The volume per atom of Al (hcp) as a function of biaxial strain in the (0001) plane

The aim is to find the biaxial strain in the (0001) plane that brings the volume per atom of Al (hcp) to 16.194 Å³ within 0.010 Å³, using SevenNet-l3i5 calculations performed in SevenNet. The available runs are restricted to the settings -2.4, -1.6, -0.8 and 0 %.

Starting at 0 %, the calculation returns 16.484 Å³. As the current value is too high and stretching a crystal usually gives it more volume, the search moves to −1.6 %. The result there is 16.313 Å³. The last two results, joined by a straight line, reach the target at roughly −2.71 %. At −2.4 %, the nearest available setting, the result is 16.191 Å³. With this result the target of 16.194 Å³ is met within the tolerance, and the search ends.

All calculations are collected in the following table, in order of execution.

```
strain (%)  volume per atom (Å³)
0                         16.484
−1.6                      16.313
−2.4                      16.191
```